## Locating a crystal of required minimum direct gap among crystals that contain magnesium

A crystal is sought among 11 crystals that contain magnesium whose minimum direct gap lies within 0.1 eV of 4.1 eV. The candidates are calculated in turn with PBE, run in GPAW.

Earlier calculations give the following values of formation energy for the candidates.

| candidate | structure | formation energy (eV/atom) |
|---|---|---|
| MgHgF4 | Cmmm | −2.43 |
| MgZnTe2 | Cmmm | −0.62 |
| Mg2AsCl | P3m1 | −1.03 |
| Mg2Zn3Te4S | Cm | −0.70 |
| MgZrO3 | C2/m | −2.95 |
| Mg4HfSnO8 | P2/m | −2.58 |
| MgZn2Cd3O6 | Cm | −1.39 |
| MgZn3S4 | Amm2 | −0.97 |
| MgV2SnO8 | Amm2 | −1.92 |
| Mg2As2O7 | C2/m | −1.79 |
| MgZnAl4Se8 | F-43m | −0.88 |

For crystals that contain magnesium, earlier results suggest that a higher formation energy usually comes with a smaller minimum direct gap, so the choice follows that trend.

First, MgZn2Cd3O6 is calculated, with a minimum direct gap of 0.4 eV. Since the value falls short of the target, we turn to a crystal with a lower formation energy, MgZrO3 (−2.95 eV/atom). Its result is 4.1 eV. The search ends here after two runs: this crystal meets the target.